The question was which of 13 crystals that contain mercury has a density of 8.1 g/cm³, within 0.1 g/cm³. The density had to be calculated with PW91 in SIESTA for one candidate at a time. For all candidates the mean atomic mass was already available, as follows:

```
candidate          structure  mean atomic mass (u)
CdHg4Te5               I-4m2                   155
CdHgSeS                 P3m1                   106
CsHgCl3     cubic perovskite                    88
HgCdTe2               P4/mmm                   142
ZnHgSeSO8                 Pm                    42
CdHgS2                  P3m1                    94
Hg2AsBr                  R3m                   139
CdHg4S5                I-4m2                   108
Be2HgSeS2               Imm2                    60
BaHg2P2               I4/mmm                   120
CdHgTeS                 P3m1                   118
Hg3SeS2                 P3m1                   124
Cd2Hg2Te3S                Pm                   130
```

In earlier results for crystals that contain mercury, the mean atomic masses and densities mostly rise together, a higher mean atomic mass going with a higher density. I used this when choosing among the candidates.

The search began with Be2HgSeS2, which gave 5.3 g/cm³. The result being too low, the next candidate was HgCdTe2, which has a higher mean atomic mass (142 u). It gave 8.2 g/cm³. This is the crystal I was looking for, so the search ends here.